The aim is the biaxial strain in the (010) plane at which Sr2ScNbO6 (Amm2) has an effective electron mass of 0.775 mₑ, within 0.030 mₑ. Runs with WC in SIESTA are used to find it. Runs are available only at -1.5, 0, +1.5 and +3 %.

The run at 0 % comes first and gives 0.842 mₑ. The value is above the target. To find the direction, a second run is made at +3 %, giving 1.793 mₑ. Going the other way, to −1.5 %, gives 0.687 mₑ, since the last step was in the wrong direction. The target of 0.775 mₑ falls between the results of the neighbouring settings −1.5 % and 0 %. No setting lies between them, and neither result is within the tolerance. 0 % gives the closest value, 0.842 mₑ. Linear interpolation estimates the crossing at about −0.6 %.